We search for the biaxial strain in the (010) plane at which the in-plane stress of W3Si4Ge2 (Fmm2) equals 7.6 GPa within 0.9 GPa, using r2SCAN in VASP. Runs can only be done at -1.6, -0.8, +0.8 and +1.6 %. Nothing in between is available.

A first run at -0.8 % gives a value of -4.7 GPa. We know that more stretching needs more tensile stress. With the value so far too low, the next setting to try is +1.6 %. It gives 8.1 GPa. This lies within the tolerance, and the search ends. Between the runs, interpolation gives about +1.506 % as the point of exactly 7.6 GPa.